The task is to pick, from 11 crystals that contain gold, a crystal whose Fermi velocity is 1.4 ×10⁵ m/s, give or take 0.3 ×10⁵ m/s. Each candidate is calculated in turn with LDA, using Quantum ESPRESSO. These calculations did not relax the structures themselves. The structures had already been relaxed with PBE.

Before we start, it helps to look at the known mean atomic mass of each candidate, listed below.

```json
[
  {"candidate": "CoAuAs2", "structure": "P-3m1", "mean atomic mass (u)": 101.4},
  {"candidate": "MnAu2", "structure": "I4/mmm", "mean atomic mass (u)": 149.6},
  {"candidate": "Au2Pt", "structure": "I4/mmm", "mean atomic mass (u)": 196.3},
  {"candidate": "ZrCu2Au", "structure": "Heusler", "mean atomic mass (u)": 103.8},
  {"candidate": "AuPd", "structure": "P4/nmm", "mean atomic mass (u)": 151.7},
  {"candidate": "Fe2CoAu", "structure": "Pmmm", "mean atomic mass (u)": 91.9},
  {"candidate": "GaAuO2", "structure": "P3m1", "mean atomic mass (u)": 74.7},
  {"candidate": "Zr2Au", "structure": "I4/mmm", "mean atomic mass (u)": 126.5},
  {"candidate": "LaAgAu", "structure": "P-6m2", "mean atomic mass (u)": 147.9},
  {"candidate": "CuAu", "structure": "WC type", "mean atomic mass (u)": 130.3},
  {"candidate": "CuAgAu2", "structure": "P4/mmm", "mean atomic mass (u)": 141.3}
]
```

Earlier results for crystals that contain gold show that those with a higher mean atomic mass mostly have a higher Fermi velocity as well. We can use this to guide our choice among the candidates.

We begin the search with AuPd. The result is 3.8 ×10⁵ m/s. Since the value exceeds the target, the next candidate should have a lower mean atomic mass. The calculation for Zr2Au, whose mean atomic mass is 126.5 u, gives 4.2 ×10⁵ m/s. The result for Zr2Au does not follow the rule of thumb and moves away from the target. So we should not rely on the mean atomic mass alone. The search continues. To bring the value down, a crystal with a lower mean atomic mass is needed. Fe2CoAu, with a mean atomic mass of 91.9 u, gives 3.1 ×10⁵ m/s. The result is above the target. Moving to a lower mean atomic mass leads to GaAuO2, whose mean atomic mass is 74.7 u. The calculation gives 1.3 ×10⁵ m/s. This lies close enough to 1.4 ×10⁵ m/s, so the search ends with this crystal after four runs.